**Selecting from crystals that contain lithium by mean nearest-neighbour distance**

Among 9 crystals that contain lithium, we look for a mean nearest-neighbour distance of 2.73 Å within 0.04 Å, computing each candidate with PBE in the unnamed plane-wave code.

The mean atomic mass is already known for every candidate. The table lists it:

| candidate | structure | mean atomic mass (u) |
|---|---|---|
| Li4Cd2CS2 | P4/mmm | 36.5 |
| NaLiTa2O6 | R32 | 48.8 |
| Li7Sn2 | Cmmm | 31.8 |
| Li2CdSiS4 | I-4 | 35.3 |
| Li7Pb2 | Cmmm | 51.4 |
| Li7Ge2 | Cmmm | 21.5 |
| Li4Mn3FeAs4O16 | Pm | 28.7 |
| Cs5LiS6 | Amm2 | 72.0 |
| Li2HN | R3m | 7.2 |

Earlier results indicate that, among crystals that contain lithium, the mean nearest-neighbour distance is mostly larger when the mean atomic mass is higher. We let this guide the search. For NaLiTa2O6, the first candidate, we obtain a mean nearest-neighbour distance of 2.04 Å. The result lies below the target. We move to a higher mean atomic mass and choose Cs5LiS6 (72.0 u), which yields 2.71 Å. This crystal matches the target of 2.73 Å, and the search stops after two runs.